A crystal with a set band gap among crystals that contain scandium

Target: a band gap of 2.94 eV, within 0.20 eV. Candidates: 11 crystals that contain scandium. Method: HSE06 in VASP 6.6.1, one candidate per run. Structures come from a prior relaxation with r2SCAN+D3(BJ).

The mean atomic mass is already known for every candidate:

| candidate | mean atomic mass (u) |
|---|---|
| ScInSe3 (P3m1) | 79 |
| ScAlTe3 (P3m1) | 91 |
| ScAsTeSe2 (R3m) | 81 |
| Sc6Te7Se2 (C2/m) | 88 |
| ScSbTe3 (P3m1) | 110 |
| Sc2BiSbTe6 (Pm) | 119 |
| ScH4NF4 (I4/mcm) | 14 |
| ScSbSe3 (R3m) | 81 |
| Sc2CdSnO6 (P-3m1) | 42 |
| Sc2SbAsTe2Se4 (Pm) | 86 |
| ScCl3 (R-3) | 38 |

Within crystals that contain scandium, earlier results indicate that the band gap is mostly smaller where the mean atomic mass is higher. This guides which candidate comes next. The first run, on Sc2CdSnO6, yields 1.47 eV. The value falls short of the target, which points to a lower mean atomic mass. ScH4NF4, with 14 u, gives 8.22 eV. Linear estimate: a mean atomic mass of about 36 u. Nearest remaining candidate: ScCl3, at 38 u, giving 5.20 eV. The search ends without a match. The results so far and the rule that guided the search indicate that the wanted crystal should have a mean atomic mass between 38 u and 42 u, but no untried candidate falls in that range. The closest result was that of Sc2CdSnO6, at 1.47 eV.